## Finding the share of Se replaced by S that gives PtTeSe (single layer) a target lattice parameter a

At which share of Se replaced by S does the lattice parameter a of PtTeSe (single layer) reach 3.81 Å, within 0.01 Å? This is answered here by calculations with r2SCAN in VASP 6.6.1. For reference, the available settings are 0, 25, 50, 75 and 100 %, and no others.

Starting at 75 %, the calculation gives 3.79 Å. That lies too low. To see how the value responds, a second run follows at 100 %, giving 3.77 Å.

From the last two runs, a linear estimate gives roughly 50 %. The next run is at 50 %, the nearest available setting, with a result of 3.81 Å. The value is now close enough to 3.81 Å, and the search ends after three runs.